We looked for a crystal with an effective electron mass of 0.57 mₑ, within 0.02 mₑ, among 12 crystals of three elements. Each candidate was calculated in turn with GLLB-SC in GPAW 26.7.0. Relaxation of the crystal structures had been carried out earlier, with PBE.

The table below lists the minimum direct gap of the candidates, taken from earlier calculations.

| candidate | structure | minimum direct gap (eV) |
|---|---|---|
| Sb4Te5Se | Cm | 0.6 |
| Al3InN4 | Pm | 3.5 |
| Al6SbAs5 | P3m1 | 1.5 |
| ZnCd3Se4 | Cm | 1.4 |
| HfSi5N8 | Pm | 5.1 |
| CaPbTe2 | P4/mmm | 1.8 |
| Si5PbN8 | Pm | 3.0 |
| NaAlO2 | R-3m | 8.4 |
| BaSr3F8 | Pm-3m | 12.3 |
| SiSn3C4 | P-43m | 2.4 |
| Hf3SnO8 | P4/mmm | 3.7 |
| Si4SnC5 | P3m1 | 3.1 |

Previous results had indicated that, among crystals of three elements, a larger minimum direct gap usually meant a larger effective electron mass, and candidates were chosen with this in view.

Starting with CaPbTe2, the calculation gave 0.16 mₑ. Since the result was too low, the search moved to NaAlO2, a crystal with a larger minimum direct gap of 8.4 eV. Its value was 0.45 mₑ. A straight line through the two most recent results met the target at a minimum direct gap of about 11.1 eV. Since BaSr3F8 came nearest with 12.3 eV, it was taken next and gave 0.57 mₑ. This result met the target of 0.57 mₑ within the tolerance, so the crystal sought had been identified after three runs.